Question: at which pressure does the bulk modulus of Nb (bcc) reach 186.5 GPa, within 1.0 GPa? Calculations with PBEsol in VASP answer it. Only the settings 0, 1.5, 3 and 6 GPa are available for runs.

Starting at 0 GPa, the result is 181.4 GPa. Since the first run sat at one end of the range and came out too low, only the settings on the opposite side are left. 1.5 GPa is next and gives 187.0 GPa. This lies within the tolerance of the target, so no further run is needed. Total: two runs.